Calculations at the PET-MAD-S 1.6+D3(BJ) level with UPET 0.3.1 were used to find the strain along [1-100] under uniaxial stress for which the mean nearest-neighbour distance of Li3N (P6_3/mmc) equals 2.0162 Å to within 0.0002 Å. The search is limited to the values -3, -1.5, 0, +1.5 and +3 %, at which calculations can be performed.

The search was started at +3 %, where 2.0183 Å was found.
The value obtained so far was too high. Since stretching a crystal usually moves its atoms apart, the search moved to +1.5 %, which gave 2.0168 Å.
A further step in the same direction was taken to 0 %, because the previous one had fallen short. This gave 2.0163 Å.
This is within the tolerance, and the search was therefore ended.